Aim: among 14 crystals that contain palladium, find one with an elastic constant C11 of 298.95 GPa, within 7.00 GPa. Candidates are calculated one by one with SevenNet-l3i5 in SevenNet 0.13.0.

Candidates and their volume per atom from prior calculations:

| candidate | structure | volume per atom (Å³) |
|---|---|---|
| Ni2PdSn | Heusler | 14.17 |
| GaNiCuPd | F-43m | 13.08 |
| MnFePd6 | Fm-3m | 14.84 |
| LuPd4P2 | P4_2/mnm | 16.22 |
| PdRu2Si3 | P4mm | 13.81 |
| Co5Pd | P-6m2 | 11.81 |
| In2NiPdSn4 | P-3m1 | 24.01 |
| AgAu2Pd | P-6m2 | 17.43 |
| NiPd | P-3m1 | 13.60 |
| Pd3Ru | Cu3Au type | 15.00 |
| VFeNi3Pd3 | P-4m2 | 12.87 |
| TiPd3 | Cu3Au type | 15.17 |
| Co3PdSi4 | R3 | 11.75 |
| CaZrPd2Sn2 | R3m | 23.73 |

For crystals that contain palladium, volume per atom and elastic constant C11 have mostly moved in opposite directions in earlier results: a larger volume per atom, a lower elastic constant C11. Candidates are picked accordingly. First run on PdRu2Si3: 174.65 GPa. Being below the target, this result points to a crystal with a smaller volume per atom. Co3PdSi4, whose volume per atom is 11.75 Å³, gives 295.37 GPa. This crystal meets the target within tolerance, found after two runs. End of search.